Here the search runs over crystals, not settings: 11 crystals that contain niobium, each calculated in turn with r2SCAN in VASP, until one has a net spin moment per atom of 0.21 μB within 0.03 μB. The structures themselves were relaxed with PBEsol, not with the method used for the values. Here is the density of states near the Fermi level of each candidate, as found in earlier calculations.

```
candidate  structure  DOS within 0.2 eV of the Fermi level (states/eV per atom)
YNbFe4         F-43m                                                       0.59
NbMnAs2        P-3m1                                                       0.73
NbCrSe4         Cmmm                                                       0.36
Nb4VN5          I4/m                                                       0.45
TiNbAl3Co       Amm2                                                       0.55
NbFe            Cmmm                                                       0.67
KLaNbRuO6      F-43m                                                       0.27
Nb2MnB2       P4/mbm                                                       0.45
TiNbO4         P-4m2                                                       0.59
NbMnSi2       Pmn2_1                                                       0.42
NbCo2Ni       P4/mmm                                                       0.32
```

Earlier results for crystals that contain niobium show that those with a higher density of states near the Fermi level mostly have a larger net spin moment per atom. We use this to guide the choice. First comes NbMnSi2: 0.45 μB. Since the value is too high, the next candidate has a lower density of states near the Fermi level: NbCo2Ni with 0.32 states/eV per atom, giving 0.22 μB. NbCo2Ni gives 0.22 μB, close enough to 0.21 μB, so the search ends here after two runs.